**Choice of the strain along [010] under uniaxial stress for a prescribed volume per atom of ZnCd4HgTe6 (Pm)**

Calculations with PET-OMat-S (UPET 0.3.1) are used to find the strain along [010] under uniaxial stress that brings the volume per atom of ZnCd4HgTe6 (Pm) to 35.444 Å³, within 0.010 Å³. Calculations are available only at the following settings: 0, +0.75, +1.5 and +2.25 %.

An initial run at 0 % gives 35.247 Å³. The result so far is too low. Given that stretching a crystal usually gives it more volume, +1.5 % is chosen next and yields 35.437 Å³. The target of 35.444 Å³ is thus reached within tolerance after two runs.